The question here is at which share of Si replaced by Pb the lattice parameter c of Si3GeSnC3 (Pmm2) reaches 4.924 Å, within 0.030 Å. Calculations with r2SCAN in VASP 6.6.1 are used to answer it. Only the settings 0, 33.3, 66.7 and 100 % can be used for the calculations.

The search begins at 66.7 %. The result is 5.363 Å.

The result is too high. To see which way to move, a second run is made at 100 %, giving 5.521 Å.

The direction was wrong. A run on the other side, at 33.3 %, gives 5.103 Å.

From the last two runs, a linear estimate places the target near 5 %. The run at 0 %, the nearest available setting, gives 4.912 Å.

That result is close enough to 4.924 Å, and the search stops.